Searching films with (010) faces for a target minimum direct gap

Search among 12 films with (010) faces for one with a minimum direct gap of 0.558 eV, with a tolerance of 0.100 eV. The minimum direct gap of each candidate is calculated in turn, with r2SCAN in VASP. Mean nearest-neighbour distances for each candidate, from earlier calculations:

| candidate | crystal structure | film | mean nearest-neighbour distance (Å) |
|---|---|---|---|
| In2O3(010) | Pbcn | 11.1 Å | 2.116 |
| TiO2(010) | Pbca | 4.6 Å | 1.826 |
| Pb4Te2SeS(010) | C2/m | 11.0 Å | 2.946 |
| MgZnO2(010) | Cm | 8.2 Å | 1.920 |
| Sr3P4(010) | Fdd2 | 4.3 Å | 2.578 |
| Ta2O5(010) | Pmmn | 19.5 Å | 1.920 |
| Al2GaSb3(010) | Imm2 | 19.6 Å | 2.662 |
| Al4As3P(010) | Cm | 7.9 Å | 2.380 |
| GaIn3Sb2As2(010) | Cm | 8.8 Å | 2.594 |
| ZrHfO4(010) | Pmmn | 3.5 Å | 1.984 |
| MgCd2C3N6(010) | C2/m | 15.5 Å | 1.487 |
| GaIn2Sb3(010) | Imm2 | 13.5 Å | 2.730 |

Previous data on films with (010) faces link a larger mean nearest-neighbour distance to a smaller minimum direct gap in most cases, and that steers which candidate comes next.

First candidate: Al2GaSb3(010), with a minimum direct gap of 1.372 eV.

Above target, so the next pick is Pb4Te2SeS(010), whose mean nearest-neighbour distance, 2.946 Å, is larger. Result: 0.613 eV.

That matches the target within tolerance, and the search ends with this crystal.